Target: a minimum direct gap of 10.90 eV for BN (zinc blende), with a tolerance of 0.01 eV. We vary the pressure and calculate each case with B3PW91 in PySCF. We used structures already relaxed with PBEsol and did not relax them again. The available runs are at 0, 4, 8 and 16 GPa only.

We start at 0 GPa and get 10.85 eV. The first run used a setting at the end of the range. Its result was too low. Only settings on one side remain. The next run uses 8 GPa. It gives 10.95 eV. The linear estimate from the last two runs is about 4.0 GPa. The nearest setting we can use is 4 GPa: 10.90 eV. That lands within the tolerance around the target 10.90 eV, and we stop.